# Pressure as a control on the lattice parameter a of In5SbP2N2 (R3m)

I sought the pressure at which the lattice parameter a of In5SbP2N2 (R3m) comes to 3.950 Å with a tolerance of 0.004 Å, running r2SCAN calculations in VASP at several settings. The available data are limited to the settings 0, 1, 2, 3 and 4 GPa.

At 0 GPa, the starting point, the result is 3.968 Å. The search has so far produced a value that is too high. As pressure usually shortens the lattice parameters, the setting to try next is 1 GPa. Its result is 3.949 Å. The result falls within the tolerance, and two runs were enough to reach it. By interpolation, the setting that gives exactly 3.950 Å lies near 0.95 GPa.